### Screening films with (100) faces by ionisation energy

Using PBEsol in GPAW 26.7.0, we calculate the ionisation energy of 11 films with (100) faces one after another until one reaches 5.1 eV within 0.1 eV. We collect the mean nearest-neighbour distance of the candidates, taken from earlier calculations, in the following table.

\begin{tabular}{lrrr}
\hline
candidate & crystal structure & film & mean nearest-neighbour distance (Å) \\
\hline
GeSnO4(100) & P-42\_1m & 6.9 Å & 1.90 \\
SrAgSF(100) & P4/nmm & 8.1 Å & 2.43 \\
SiO2(100) & I4\_1/amd & 7.0 Å & 1.71 \\
Zn2GeSn2O8(100) & C2/m & 10.4 Å & 1.94 \\
TeSe(100) & C2 & 16.7 Å & 2.60 \\
LiCuS2(100) & Pnnm & 5.8 Å & 2.27 \\
Sr2Ca2SiGe(100) & Pmn2\_1 & 9.8 Å & 2.99 \\
BaClF(100) & P4/nmm & 4.3 Å & 2.69 \\
PbBrF(100) & P4/nmm & 6.2 Å & 2.62 \\
Al5As3P2(100) & Imm2 & 5.9 Å & 2.38 \\
MgHg2Te3(100) & I-4m2 & 6.9 Å & 2.77 \\
\hline
\end{tabular}

In earlier results for films with (100) faces, the ionisation energy is mostly lower where the mean nearest-neighbour distance is larger. This guides which candidate we examine next.

The first candidate, LiCuS2(100), gives 6.3 eV.

This is too high, so we turn to a crystal with a larger mean nearest-neighbour distance: TeSe(100), with 2.60 Å, gives 5.1 eV.

This crystal is the one sought, and the search ends.